This search looks for the share of Nb replaced by Ti that brings the Young's modulus of Nb3Al8 (C2/m) to 197.0 GPa, within 2.0 GPa, using PET-OMat-S in UPET. Calculations are available at 0, 33.3, 66.7 and 100 % and at no other settings.

Starting at 66.7 %: 184.9 GPa.
This falls short, and the right direction is not yet known. A second run at 0 % gives 211.9 GPa.
By a straight line through the last two points, the target lies at about 37 %. The run at 33.3 %, the closest setting available, gives 196.7 GPa.
Close enough to 197.0 GPa, and the search stops here.